# Which of the crystals that contain arsenic has the wanted minimum direct gap

We search 9 crystals that contain arsenic for a minimum direct gap of 1.662 eV, allowing 0.060 eV. The candidates are calculated one after another with revPBE+D3(BJ), using CP2K. The table below lists the mean nearest-neighbour distance of every candidate, taken from earlier calculations.

| candidate | mean nearest-neighbour distance (Å) |
|---|---|
| Al3As2P (Imm2) | 2.375 |
| Cd2As2O7 (C2/m) | 1.810 |
| AlGa2As3 (Imm2) | 2.438 |
| AlInAsP (P3m1) | 2.455 |
| SnPbAs2 (R3m) | 2.660 |
| Ga4InAs3P2 (R3m) | 2.411 |
| As2Se3 (C2/m) | 2.544 |
| AlAs (zinc blende) | 2.431 |
| Al2GaAs2P (Imm2) | 2.374 |

For crystals that contain arsenic, earlier results show that mean nearest-neighbour distance and minimum direct gap mostly move in opposite directions: a larger mean nearest-neighbour distance usually means a smaller minimum direct gap. The choice follows from this.

We begin with Cd2As2O7. Its minimum direct gap comes out as 1.926 eV. Since the value is too high, we choose Al2GaAs2P, whose mean nearest-neighbour distance is larger, at 2.374 Å. Its result is 1.900 eV. The result is above the target. We therefore turn to a crystal with a larger mean nearest-neighbour distance, namely AlGa2As3 (2.438 Å), and obtain 1.088 eV. From a straight line through the two latest results, we expect the target near a mean nearest-neighbour distance of 2.393 Å. The nearest remaining candidate is Al3As2P, with 2.375 Å, which gives 1.684 eV. This crystal meets the target of 1.662 eV within the tolerance, so it is the one we wanted.